The question is which biaxial strain in the (001) plane brings the volume per atom of SiTe2 (Ibam) to 33.701 Å³, within 0.100 Å³. Calculations with r2SCAN+D3(BJ) in the unnamed plane-wave code answer it. The available settings are -1.5, -0.75, 0, +0.75 and +1.5 %. No others can be run.

At 0 %, the first result is 34.709 Å³. So far the result is too high. Since stretching a crystal usually gives it more volume, the next setting is -0.75 %. It gave 34.202 Å³. The linear estimate from the last two runs is about -1.49 %. The closest setting on offer is -1.5 %. The result is 33.702 Å³. The result lies within the tolerance. No further runs are needed.